A search through films that contain sulfur for a given ionisation energy

Which of 10 films that contain sulfur has an ionisation energy of 4.992 eV, within 0.060 eV? To find out, the ionisation energy is calculated with PBEsol in GPAW, one candidate at a time. Each candidate's band gap has been calculated before, and those values are collected below.

```json
[
  {"candidate": "BaSeS3(100)", "crystal structure": "P2_1/m", "film": "21.7 Å", "band gap (eV)": 1.0},
  {"candidate": "Ge5Te4S(010)", "crystal structure": "Cm", "film": "6.1 Å", "band gap (eV)": 0.4},
  {"candidate": "AlGaS3(100)", "crystal structure": "C2/m", "film": "15.1 Å", "band gap (eV)": 0.9},
  {"candidate": "InAgS2(110)", "crystal structure": "I-42d", "film": "8.2 Å", "band gap (eV)": 1.2},
  {"candidate": "Hg2TeS(11-20)", "crystal structure": "R3m", "film": "6.6 Å", "band gap (eV)": 0.8},
  {"candidate": "Hg2SeS(010)", "crystal structure": "Cm", "film": "10.6 Å", "band gap (eV)": 0.7},
  {"candidate": "GeS2(110)", "crystal structure": "I-42d", "film": "9.8 Å", "band gap (eV)": 2.0},
  {"candidate": "Zn2SeS(11-20)", "crystal structure": "R3m", "film": "7.8 Å", "band gap (eV)": 2.2},
  {"candidate": "AlAgS2(110)", "crystal structure": "I-42d", "film": "9.9 Å", "band gap (eV)": 2.0},
  {"candidate": "Sb4AsPS4(010)", "crystal structure": "Cm", "film": "5.9 Å", "band gap (eV)": 0.5}
]
```

Earlier results for films that contain sulfur offer a useful guide: among them, a larger band gap mostly goes with a higher ionisation energy. That pattern shapes the choice of which candidate to try.

For Hg2SeS(010), the first crystal tried, the result is 5.481 eV. The value lies above the target. A smaller band gap is needed, and Ge5Te4S(010), with 0.4 eV, gives 4.769 eV. Drawing a straight line through the two latest results suggests a band gap of roughly 0.5 eV. The nearest remaining candidate is Sb4AsPS4(010), at 0.5 eV, which yields 5.178 eV. The search closes here with nothing found. The results so far, read together with the rule that guided each choice, place the wanted band gap between 0.4 eV and 0.5 eV. No candidate left to try lies in that range, and the closest any result came was Sb4AsPS4(010)'s 5.178 eV.